### A target energy above the bulk among sheets that contain platinum

Target: an energy above the bulk of 0.68 J/m², within 0.03 J/m². Candidates: 13 sheets that contain platinum. Each is calculated in turn with PBE+D3(BJ) in GPAW.

From earlier calculations, the mean nearest-neighbour distance is known for every candidate:

\begin{tabular}{lrr}
\hline
candidate & form & mean nearest-neighbour distance (Å) \\
\hline
Pt2TeSe3 & 3 layers & 2.57 \\
Pt2SnSe5S & single layer & 2.50 \\
PdPtTe2Se2 & 2 layers & 2.59 \\
Zr2PtSnS8 & 2 layers & 2.47 \\
PtO2 & 4 layers & 2.04 \\
Pt3Se4S2 & single layer & 2.46 \\
Pt2SnS6 & single layer & 2.42 \\
VPt2Se6 & 2 layers & 2.48 \\
PtSe2 & single layer & 2.52 \\
ZrPtP2F2 & single layer & 2.15 \\
Pt2TeSeS2 & single layer & 2.49 \\
PtTeS & 5 layers & 2.56 \\
PtS2 & 4 layers & 2.39 \\
\hline
\end{tabular}

For sheets that contain platinum, earlier results link a larger mean nearest-neighbour distance to a higher energy above the bulk in most cases, which helps pick the next candidate.

For Zr2PtSnS8, the first candidate, the energy above the bulk comes out as 0.35 J/m². Below the target. PdPtTe2Se2 has a larger mean nearest-neighbour distance, 2.59 Å, and gives 1.01 J/m². A straight line through the last two results puts the target at a mean nearest-neighbour distance of about 2.53 Å. PtSe2 comes nearest among those left, at 2.52 Å, and gives 0.66 J/m². This crystal meets the target of 0.68 J/m², and the search ends after three runs.